This search aims to find the biaxial strain in the (10-10) plane at which TaNbC2 (P-6) attains a density of 10.538 g/cm³, to within 0.008 g/cm³, using PBEsol calculations in VASP 6.6.1. Runs were possible at -3, -2, -1 and 0 % and at no other settings, which limits the question to these points.

Starting at 0 %, the calculation returns 10.366 g/cm³. The value so far was too low. Because stretching a crystal usually lowers its density, the next run used -1 %, which gave 10.431 g/cm³. Drawing a straight line through the last two results places the target near -2.6 %. The run at -3 %, the nearest possible setting, gives 10.534 g/cm³. The result falls within the tolerance, which ends the search after three runs.